Finding a target formation energy among crystals that contain hafnium

Using LDA in Quantum ESPRESSO, we calculate the formation energy of 15 crystals that contain hafnium one at a time until one reaches -1.29 eV/atom, within 0.07 eV/atom.

The table lists the mean atomic mass of each candidate, which we already know.

```
candidate    structure  mean atomic mass (u)
Zr3HfPb4S12         Pm                  83.3
Hf3Ti2SiC6        P31m                  60.9
HfTi2C3         I4/mmm                  51.7
ZrHf2Nb3N6        P3m1                  67.6
HfTa3Si4          Pmma                 104.2
Hf2Ru2AsP          P-6                 110.8
HfTaVN3           P3m1                  75.4
Hf4Nb3            Imm2                 141.8
ZrHfAlN3          P3m1                  56.5
HfMoN2           P-3m1                  75.6
Zr2HfN3          P-3m1                  67.2
ZrHfN2           P-6m2                  74.4
HfTaNb2N4         P2/m                  75.2
HfTiN2            C2/m                  63.6
Sr2HfTiO6         Amm2                  49.8
```

For crystals that contain hafnium, earlier results link a higher mean atomic mass to a higher formation energy in most cases. We let this steer the search.

1. For Zr2HfN3, our first candidate, the formation energy is -2.20 eV/atom.
2. Since the value lies below the target, we move to a higher mean atomic mass and take Zr3HfPb4S12, at 83.3 u. It yields -1.27 eV/atom.

The result lies within the tolerance of the target, which makes this the crystal we seek.